### Which of the crystals of three elements has the wanted longitudinal speed of sound

Among 11 crystals of three elements, we look for a longitudinal speed of sound of 3.65 km/s within 0.20 km/s. Candidates are run one after another, with r2SCAN in the unnamed code. Here is the mean nearest-neighbour distance of each candidate, taken from earlier calculations.

\begin{tabular}{lrr}
\hline
candidate & structure & mean nearest-neighbour distance (Å) \\
\hline
Nb3MoN4 & P-6m2 & 2.19 \\
W2P3N & Cm & 2.04 \\
Al2SiO5 & Cmcm & 1.77 \\
LaCd2Ge2 & P-3m1 & 2.81 \\
TaNbP2 & P-6m2 & 2.54 \\
ZrHfN2 & P4/mmm & 2.28 \\
Si7GeC8 & P3m1 & 1.89 \\
TiPtSi & half-Heusler & 2.54 \\
LiAlO2 & P4\_12\_12 & 1.80 \\
Nb2Si2C3 & I4/mmm & 2.09 \\
WSiGe & I4mm & 2.62 \\
\hline
\end{tabular}

For crystals of three elements, those with a larger mean nearest-neighbour distance mostly have a lower longitudinal speed of sound. We use this to choose the next candidate.

First candidate: TaNbP2, with 6.49 km/s. This is too high, so we pick a crystal with a larger mean nearest-neighbour distance: LaCd2Ge2, at 2.81 Å. It gives 3.77 km/s. The result meets the target of 3.65 km/s, so this is our crystal.